Target: a density of 9.857 g/cm³ for PtS (P4_2/mmc), within 0.030 g/cm³. The biaxial strain in the (100) plane is varied. Runs use rev-vdW-DF2 in CP2K 2026.2. Runs are available only at -3, -1.5, 0, +1.5 and +3 %.

First run: 0 %, giving 10.009 g/cm³. So far the value is too high. The search moves to +3 % because stretching a crystal usually lowers its density. Result: 9.698 g/cm³. By a straight line through the last two results, the target lies near +1.5 %. So the next run is at +1.5 %. It gives 9.848 g/cm³. This meets the target of 9.857 g/cm³. No further runs.